**A crystal with a target maximum zone-centre phonon frequency without LO shift among crystals of four elements**

Here 11 crystals of four elements are screened for a maximum zone-centre phonon frequency without LO shift of 357.1 cm⁻¹, within 20.0 cm⁻¹. The maximum zone-centre phonon frequency without LO shift of each candidate is computed separately with PET-OMat-S in UPET.

The candidates are listed below together with their bulk modulus. Each value is taken from earlier calculations.

| candidate | bulk modulus (GPa) |
|---|---|
| ZrHf2TiN4 (C2/m) | 242.4 |
| ZrTaV2Si8 (C222) | 159.6 |
| Al3GaIn2P6 (P3m1) | 71.8 |
| Li2CoCuO4 (I-4m2) | 114.2 |
| HfVWC3 (P3m1) | 285.9 |
| AlGa2B2P5 (R3m) | 98.6 |
| NiAgSe2S2 (P2/m) | 72.1 |
| Al2InSbAs2 (Imm2) | 54.3 |
| TiTa2MoO8 (Imm2) | 196.7 |
| Ga2In2SbP3 (Cm) | 56.2 |
| Al6Co2RhIr3 (P-3m1) | 201.7 |

Within crystals of four elements, earlier results show a trend. Those whose bulk modulus is higher mostly have a maximum zone-centre phonon frequency without LO shift that is higher. This trend guides which candidate is taken next.

The first candidate is AlGa2B2P5. Its maximum zone-centre phonon frequency without LO shift comes out as 749.3 cm⁻¹. The result is above the target. The next candidate, Al2InSbAs2, has a lower bulk modulus of 54.3 GPa and gives 340.7 cm⁻¹. This crystal is therefore the one that was sought.